Matching a wanted band gap within crystals that contain gallium

Candidates: 16 crystals that contain gallium. Target band gap: 1.84 eV, within 0.10 eV. Method: B3LYP in VASP 6.6.1, one candidate at a time. Before these calculations, each structure was relaxed with PBEsol. The table below gives the known mean atomic mass of each candidate.

<table>
<tr><th>candidate</th><th>mean atomic mass (u)</th></tr>
<tr><td>ScGa2InN4 (P-42m)</td><td>44.4</td></tr>
<tr><td>GaCuW2O8 (C2/c)</td><td>52.4</td></tr>
<tr><td>Ga2Te2Se (Cc)</td><td>94.7</td></tr>
<tr><td>Y2Sc3GaN6 (P3m1)</td><td>38.9</td></tr>
<tr><td>Ga3SbAs2 (I-4m2)</td><td>80.1</td></tr>
<tr><td>Y3GaN4 (P-4m2)</td><td>49.1</td></tr>
<tr><td>GaAl3N4 (P-4m2)</td><td>25.8</td></tr>
<tr><td>AlGaInN3 (P3m1)</td><td>42.3</td></tr>
<tr><td>AlGaIn4As6 (Cm)</td><td>83.8</td></tr>
<tr><td>Sc3AlGa2N6 (Cm)</td><td>32.1</td></tr>
<tr><td>Sc2Al2GaSb5 (Cm)</td><td>82.2</td></tr>
<tr><td>GaIn3P4 (Amm2)</td><td>67.3</td></tr>
<tr><td>AlGa2As3 (Imm2)</td><td>65.2</td></tr>
<tr><td>GaInO3 (Cm)</td><td>46.5</td></tr>
<tr><td>Ga2SbAs (P-4m2)</td><td>84.0</td></tr>
<tr><td>Y2ScAlGaN5 (Cm)</td><td>39.0</td></tr>
</table>

Earlier results cover crystals that contain gallium. In these, the band gap is mostly smaller where the mean atomic mass is higher. The search uses this as a guide. Candidate one is Y3GaN4. Result: 2.72 eV. The result exceeds the target. So the search moves to a higher mean atomic mass, picking AlGa2As3 (65.2 u). The result is 2.02 eV. A straight line through the last two results puts the target at a mean atomic mass of about 69.3 u. Of the remaining candidates, GaIn3P4 comes nearest, at 67.3 u. It gives 1.81 eV. This crystal meets the target of 1.84 eV. The search stops.